## Finding the biaxial strain in the (100) plane at which HfSi2O6 (C222) reaches a target volume per atom

The aim of this search is to find the biaxial strain in the (100) plane at which the volume per atom of HfSi2O6 (C222) reaches 16.537 Å³, within 0.020 Å³. Each setting is checked by a calculation with WC in SIESTA 5.4.2. Calculations are limited to a fixed set of settings, namely -2.4, -1.6, -0.8 and 0 %.

A first calculation at 0 % yields 16.958 Å³. It is known that stretching a crystal usually gives it more volume. With the value so far too high, the workflow continues on the side this indicates and calculates −1.6 %, which yields 16.687 Å³. Following a straight line through the previous two runs, the target should lie near −2.49 %. The nearest setting that can be used is −2.4 %, and it yields 16.544 Å³. With this, the target of 16.537 Å³ is met within the tolerance, and no further runs are needed.